Which biaxial strain in the (0001) plane gives YAlN2 (P3m1) the density I wanted

The question is at which biaxial strain in the (0001) plane the density of YAlN2 (P3m1) reaches 4.08 g/cm³, within 0.01 g/cm³. I answered it with PET-OMat-S calculations in UPET 0.3.1. Runs are only possible at -2, -1, 0, +1 and +2 %, so I'll stick to those.

My first run was at 0 %, which gives 4.12 g/cm³. The result so far is too high, and stretching a crystal usually lowers its density. That points to +2 %, and the run there gave 4.05 g/cm³. A straight line through the last two runs reaches the target at about +1.1 %. The nearest setting I can use is +1 %, which gives 4.09 g/cm³. That meets the target: at +1 % I get 4.09 g/cm³, after three runs in total.

For reference, this is the full list of runs, in the order they were done.

```
strain (%)  density (g/cm³)
0                      4.12
2                      4.05
1                      4.09
```